Using r2SCAN in VASP 6.6.1, we calculate the volume per atom of 14 crystals of space group R-3m one by one until one comes within 0.7 Å³ of 33.4 Å³. For each candidate the mean atomic mass is already available:

```
candidate	mean atomic mass (u)
GaAl3N4	26
MgPdO2	41
ZrV3C4	37
HfNbO4	56
HgSnSe2	119
Sn4C3O	66
HgAsSe2	108
LaSiO	61
CsPt2Te3	151
BP	21
Y6ScInN8	50
CrB3	21
Rh3Pb2Te2	140
Hf4CN3	96
```

The choice is guided by a trend seen in earlier results for crystals of space group R-3m: the ones with a higher mean atomic mass mostly have a larger volume per atom. Our first calculation is for HfNbO4. The result is 10.5 Å³. Too low, so the next candidate should have a higher mean atomic mass. We take Rh3Pb2Te2 (140 u) and get 22.1 Å³. That is too low. The next candidate, CsPt2Te3, has a higher mean atomic mass (151 u) and gives 33.9 Å³. The result falls inside the tolerance, so this crystal is the one we were after.